**Searching crystals that contain indium for a crystal with a given phonon-limited hole mobility at 300 K**

Which of 10 crystals that contain indium has a phonon-limited hole mobility at 300 K of 181.96 cm²/(V s), within 10.00 cm²/(V s)? We calculate the phonon-limited hole mobility at 300 K one candidate at a time with r2SCAN in VASP 6.6.1. Mobilities combine HSE06 bands (VASP) with GGA electron–phonon couplings (Quantum ESPRESSO). The candidates and their band gaps, known from earlier calculations, appear in the table.

| candidate | band gap (eV) |
|---|---|
| AlGa2InAs4 (P-4m2) | 0.87 |
| AlIn2As3 (P3m1) | 0.69 |
| LiInC (half-Heusler) | 0.35 |
| Al2InP3 (P3m1) | 1.58 |
| Al3InN4 (P3m1) | 1.83 |
| InP (zinc blende) | 1.04 |
| AlGaIn2N4 (P3m1) | 0.83 |
| YSc2InN4 (P2/m) | 1.21 |
| InSiCN (P3m1) | 1.93 |
| AlIn2Sb3 (P3m1) | 0.55 |

Among crystals that contain indium, a larger band gap mostly goes with a lower phonon-limited hole mobility at 300 K, according to earlier results. The search uses this to pick candidates.

1. First we calculate AlGa2InAs4 and obtain 329.43 cm²/(V s).
2. The result is too high, so we move to a crystal with a larger band gap: YSc2InN4, with 1.21 eV. It gives 121.70 cm²/(V s).
3. The linear estimate through the last two points is a band gap of 1.11 eV. The nearest candidate still open is InP, with 1.04 eV. The result is 164.83 cm²/(V s).

This report ends the search with no match. The results and the search rule narrow the band gap of the wanted crystal to a range from 0.87 eV to 1.04 eV. The candidates we have not yet tried all lie outside that range. Of the results we have, InP's 164.83 cm²/(V s) comes closest.